## Finding the strain along [11-20] under uniaxial stress that gives HfTi3AlN3 (P-6m2) a chosen volume per atom

This section looks for the strain along [11-20] under uniaxial stress at which HfTi3AlN3 (P-6m2) has a volume per atom of 11.62 Å³. A deviation of 0.01 Å³ is allowed. The calculations use PBEsol in VASP. The set of possible settings is -2, -1, 0, +1 and +2 %, and no others can be run.

I started at 0 %. This gives 11.69 Å³. So far the result is too high. Since stretching a crystal usually gives it more volume, the next setting should be -1 %. The run with -1 % gives 11.63 Å³. This result is within the tolerance of the target. The search ends here.